The question here is which pressure brings the lattice parameter c of Sc2TaNbN4 (P3m1) to 21.260 Å within 0.010 Å, and we address it with PET-MAD-S 1.6 in UPET. Only the settings 0, 2.5, 5, 7.5 and 10 GPa were available for the calculations, and any answer must be drawn from them.

The first run, at 5 GPa, gives 21.193 Å. The value so far was too low. Because pressure usually shortens the lattice parameters, the next run used 0 GPa, which gave 21.334 Å.

Following a linear estimate of about 2.6 GPa from the last two runs, we take the closest available setting, 2.5 GPa, which gives 21.262 Å. The result falls within the tolerance, which ends the search after three runs.